This section looks for one among 9 crystals of space group P-42m with a maximum zone-centre phonon frequency without LO shift of 896.9 cm⁻¹, within 20.0 cm⁻¹. Candidates are calculated one at a time with MACE-MPA-0+D3(BJ) in MACE 0.3.16. The table below lists the volume per atom of each candidate. These values come from earlier calculations.

\begin{tabular}{lr}
\hline
candidate & volume per atom (Å³) \\
\hline
In4SbAsP2 & 28.64 \\
ScAlIn2N4 & 13.83 \\
Al4SbAsP2 & 22.59 \\
Al2GaInN4 & 11.83 \\
ScAlGa2N4 & 11.82 \\
MgZn2SnO4 & 13.65 \\
Al2GaInSb4 & 30.21 \\
ScAlB2N4 & 8.77 \\
Ga4SbAsP2 & 22.76 \\
\hline
\end{tabular}

The choice is guided by earlier results. For crystals of space group P-42m, those with a larger volume per atom mostly show a lower maximum zone-centre phonon frequency without LO shift.

MgZn2SnO4 is the first candidate. Its maximum zone-centre phonon frequency without LO shift is 445.3 cm⁻¹. The result is too low. The next candidate is ScAlB2N4, with a smaller volume per atom of 8.77 Å³. It gives 888.8 cm⁻¹. This crystal is the one sought. The search took two runs.